Calculations with PBE+D3(BJ) in CP2K 2026.2, done one candidate at a time, were used to find which of 13 films that contain oxygen has an ionisation energy of 4.124 eV, within 0.200 eV. Structures were not relaxed at this level but taken from a PBE relaxation.

The band gap of each candidate is known from earlier calculations:

```
candidate        crystal structure                    film  band gap (eV)
Cs2C2SN2O(100)                   –   8 Å, O at the surface          4.145
Cs2O(11-20)                   R-3m                  12.8 Å          0.558
LaLuO3(100)                   Pnma                   9.0 Å          2.995
Al2O3(110)                    C2/m                   5.7 Å          3.877
Lu2O3(0001)                  P-3m1                  11.5 Å          3.687
KSbO3(11-20)                   R-3                   5.5 Å          2.337
LaCuSO(100)                 P4/nmm                   6.0 Å          0.957
Na6Ca2HgO6(110)                  –  7 Å, Ca at the surface          0.702
ZnCdO2(11-20)                  R3m                   6.9 Å          0.931
Na2Ag2TeO(100)                Cmm2                  16.3 Å          1.571
LiAlO2(11-20)                 R-3m                   7.1 Å          3.259
AlGaO3(11-20)                  R-3                   4.9 Å          1.944
K2O(0001)                      P-3                   9.1 Å          0.328
```

For films that contain oxygen, previous results show a trend: larger band gap, mostly higher ionisation energy. The choice of candidates follows it.

I started with Lu2O3(0001). Result: 6.477 eV. Too high, so next a crystal with a smaller band gap: KSbO3(11-20) (2.337 eV), which gives 5.917 eV. Above target, so the next candidate has a smaller band gap: LaCuSO(100) at 0.957 eV. It gives 3.625 eV. A straight line through the last two results puts the target at a band gap of about 1.257 eV. The closest remaining candidate is Na2Ag2TeO(100) (1.571 eV), which gives 4.238 eV. That is close enough to 4.124 eV to be within the tolerance, so this crystal is the one sought.